The question is which share of Te replaced by S brings the effective hole mass of W3MoTe4Se4 (Pm) to 1.115 mₑ, within 0.010 mₑ. Calculations with PBE+D3(BJ) in GPAW 26.7.0 answer it. The set of possible settings is limited to 0, 25, 50 and 75 %.

The first run, at 75 %, gives 0.879 mₑ. The first setting lay at the edge of the range. The resulting value was too low. The search could only continue in one direction. It continued with 25 %. The value there is 1.113 mₑ. This matches the target within the tolerance. The search ends here.